Calculations with VASP 6.6.1, using PBEsol, are performed candidate by candidate in order to find which of 16 crystals that contain gallium has a minimum direct gap of 0.49 eV, within 0.10 eV. From earlier work, the volume per atom is available for each of the candidates, and is collected in the following table.

| candidate | volume per atom (Å³) |
|---|---|
| AlGa5As6 (Pmm2) | 22.75 |
| AlGa3O6 (R32) | 9.45 |
| AlGaCu2Te4 (Pc) | 26.86 |
| ScGaO3 (R-3c) | 11.53 |
| ScGa4BN6 (P3m1) | 10.95 |
| Lu4ScAl2GaO12 (R3) | 11.30 |
| LuGaO3 (Imm2) | 10.99 |
| Ga3B2P5 (R3m) | 16.53 |
| Li2AlGaSe4 (I-4) | 22.99 |
| GaAlAs2 (I-42d) | 22.83 |
| Ga4InP5 (Cm) | 21.05 |
| Al5GaN6 (Amm2) | 9.99 |
| Mg2GaIn3O8 (R-3m) | 12.23 |
| TaGaPt (half-Heusler) | 17.93 |
| ScGaIn2N4 (R-3m) | 11.45 |
| GaInO3 (P6_3/mmc) | 11.58 |

Which candidate to try is decided with reference to crystals that contain gallium, for which earlier work shows that a larger volume per atom is mostly accompanied by a smaller minimum direct gap.

1. The first candidate is AlGa5As6, whose minimum direct gap comes out at 0.63 eV.
2. To lower the result, a candidate with a larger volume per atom is needed, and Li2AlGaSe4 (22.99 Å³) is calculated next, giving 2.50 eV.
3. The calculation for Li2AlGaSe4 runs counter to the rule of thumb and takes the result further from the target. Clearly, the volume per atom is not the whole story, and the search continues. As the result exceeds the target, the next candidate should have a larger volume per atom. AlGaCu2Te4, with 26.86 Å³, yields 0.52 eV.

This crystal therefore meets the requirement, and the search is complete.